### Search over biaxial strain in the (110) plane for a target density in Ba2TaInO6 (P4/mmm)

Using the unnamed code with PBEsol, we look for the biaxial strain in the (110) plane at which the density of Ba2TaInO6 (P4/mmm) comes to 7.82 g/cm³, to within 0.01 g/cm³. Sampling is restricted to -1.5, -1, -0.5 and 0 %, with nothing in between.

With 0 % as the starting point, the value is 7.77 g/cm³. It is known that stretching a crystal usually lowers its density. With the current value too low, that points to -0.5 %, and the run there gives 7.83 g/cm³. This falls within the tolerance, so the search for 7.82 g/cm³ ends with two runs.